# Determination of the share of La replaced by Y at which La3LuO6 (Cm) attains a specified effective electron mass

A value of the share of La replaced by Y is sought for which La3LuO6 (Cm) has an effective electron mass of 0.796 mₑ, within 0.020 mₑ. The effective electron mass is calculated with PBE using CP2K. Calculations are available only at the settings 0, 33.3, 66.7 and 100 %.

The search is begun at 66.7 %, where 1.190 mₑ is found.

Too high a value is obtained, and with one run alone the direction cannot be judged. A second run at 100 % gives 0.803 mₑ. With this result inside the tolerance, the search is complete after two runs.